Setting the electron affinity of CdHgS2 (R3m) through the choice of thickness of a film with (11-20) faces

The aim is the thickness of a film with (11-20) faces that brings the electron affinity of CdHgS2 (R3m) to 4.2 eV, within 0.1 eV. Calculations with PBE in the unnamed code answer this. Computations were restricted to 4.2, 6.3, 8.4 and 10.5 Å.

The first run, at 6.3 Å, gives 4.5 eV. The result is above the target. To find the direction, a second run is made at 8.4 Å, which gives 4.7 eV.

Wrong direction, so we turn to 4.2 Å, on the other side, which gives 4.2 eV. This is within tolerance: 4.2 Å gives 4.2 eV, found in three runs.